Tuning the volume per atom of Hf5CN4 (R-3m) by biaxial strain in the (0001) plane

The biaxial strain in the (0001) plane giving Hf5CN4 (R-3m) a volume per atom of 11.36 Å³ (within 0.02 Å³) is sought. Each run uses PBEsol in VASP. Runs are available only at -3.6, -2.4, -1.2 and 0 %.

Initial setting 0 %, result 11.51 Å³. Value so far is too high. Since stretching a crystal usually gives it more volume, the next setting is -2.4 %, which gives 11.19 Å³. From a linear fit to the last two runs, target near -1.1 %. Closest setting -1.2 % gives 11.35 Å³. The result is close enough to 11.36 Å³. Search ends.